# Target density for In4Se3S (P3m1): scan of biaxial strain in the (0001) plane

Calculations with PBE+D3(BJ) in VASP 6.6.1 determine the biaxial strain in the (0001) plane that brings the density of In4Se3S (P3m1) to 5.47 g/cm³ within 0.01 g/cm³. Calculations can be run at -2.4, -1.2, 0, +1.2 and +2.4 % and at no other settings.

Run 1 at 0 %: 5.30 g/cm³. As stretching a crystal usually lowers its density, a value that is too low points to -1.2 %. That run gives 5.38 g/cm³. By a straight line through the last two runs, the target lies at about -2.5 %. Run at -2.4 %, the nearest available: 5.46 g/cm³. That matches 5.47 g/cm³ within tolerance, and the search stops here, after three runs.